Among 12 films with (010) faces, we look for one whose ionisation energy comes to 5.002 eV, with a tolerance of 0.100 eV. We compute the ionisation energy candidate by candidate, using PW91 in GPAW. Before these calculations, we relax the crystal structures with PBEsol. From earlier calculations, I already know the band gap of every candidate:

\begin{tabular}{lrrr}
\hline
candidate & crystal structure & film & band gap (eV) \\
\hline
Si5Sn(010) & Imm2 & 5.9 Å, H-capped & 1.14 \\
In3As2P(010) & Imm2 & 12.8 Å & 0.81 \\
MgZnO2(010) & – & 11 Å, Mg at the surface & 1.74 \\
GaAlP2(010) & Pmc2\_1 & 6.7 Å & 1.79 \\
GeSnO4(010) & Cmmm & 13.1 Å & 0.87 \\
SnSiO4(010) & Cmmm & 12.9 Å & 1.41 \\
SnPb2TeSe2(010) & Immm & 13.1 Å & 0.44 \\
Si3Ge2Sn(010) & Imm2 & 8.1 Å, H-capped & 0.89 \\
Si7C(010) & Cm & 3.6 Å & 0.72 \\
AlGa2InS6(010) & Cm & 7.4 Å & 0.68 \\
In6Sb2AsP3(010) & Cm & 13.0 Å & 0.71 \\
MgZn2SnO4(010) & – & 11 Å, Sn at the surface & 2.12 \\
\hline
\end{tabular}

The choice follows a trend from earlier results. In films with (010) faces, the ionisation energy is mostly higher when the band gap is larger.

The search opens with SnSiO4(010), which gives 7.191 eV. This is above the target, so we pick a crystal with a smaller band gap next: SnPb2TeSe2(010), with a band gap of 0.44 eV. It gives 3.906 eV. The last two results suggest, by a straight line, a band gap of about 0.76 eV for the target. Among the candidates left, Si7C(010) (0.72 eV) is nearest, and its result is 5.034 eV. The search stops here, after three runs, because this crystal meets the target closely enough.